Tuning the uniaxial stress of SiC (R3m) by strain along [0001] under uniaxial stress

Using MACE-MPA-0 in MACE, we search for the strain along [0001] under uniaxial stress at which SiC (R3m) has a uniaxial stress of 5.1 GPa, to within 0.5 GPa. Calculations are available only at -1, -0.5, +0.5 and +1 %.

A first run at −0.5 % returns −2.6 GPa. The value so far is too low. Since more stretching needs more tensile stress, the next run used +1 %, which gave 5.1 GPa. The result meets the target of 5.1 GPa within the tolerance, ending the search after two runs.